The question is which pressure brings the volume per atom of PtS (P4_2/mmc) to 17.742 Å³, within 0.080 Å³. Calculations with PBEsol in Quantum ESPRESSO answer it. Runs are available only at 0, 4, 8 and 16 GPa.

Starting at 0 GPa, the calculation gives 18.265 Å³.
Pressure lowers the volume per atom. With the value too high, the next run uses 8 GPa and gives 17.340 Å³.
By a linear estimate the target lies at about 4.5 GPa. The next run is at the nearest available setting, 4 GPa: 17.775 Å³.
This meets the target of 17.742 Å³ within tolerance, so no further runs are needed.

Complete run log, in sequence:

```
pressure (GPa)  volume per atom (Å³)
0                             18.265
8                             17.340
4                             17.775
```